**Target band gap of ZnSe (zinc blende): determination of the biaxial strain in the (001) plane**

At which biaxial strain in the (001) plane does the band gap of ZnSe (zinc blende) reach 2.297 eV, within 0.010 eV? Calculations with HSE06@PBE in GPAW answer this. Geometries come from a prior relaxation with PBEsol. Runs can be performed at 0, +0.8, +1.6 and +2.4 % and at no other setting.

A first run at 0 % yields 2.371 eV.
The first run used an extreme setting and gave a value that is too high, which leaves settings on one side only. The next is +1.6 %, giving 2.221 eV.
A linear estimate from the last two runs puts the target near +0.79 %. The closest setting available is +0.8 %, which gives 2.295 eV.
This meets the target within the tolerance, and no further runs are needed.

The following table collects each run described, in chronological order.

```
strain (%),band gap (eV)
0,2.371
1.6,2.221
0.8,2.295
```